To find the share of Al replaced by Sn at which the mean nearest-neighbour distance of Al2Cu (I4/mcm) comes to 2.76 Å, give or take 0.02 Å, I did a series of r2SCAN runs in the unnamed plane-wave code. The only settings available for runs are 0, 25, 50, 75 and 100 %.

Starting at 100 %, I get 2.84 Å.

Since the starting setting was already an extreme one and the result was too high, I could only move in one direction. The next run, with 50 %, gives 2.64 Å.

The linear estimate from the last two points is about 80 %. I ran the closest available setting, 75 %, and got 2.76 Å.

This meets the target of 2.76 Å within the tolerance, and I stopped after three runs.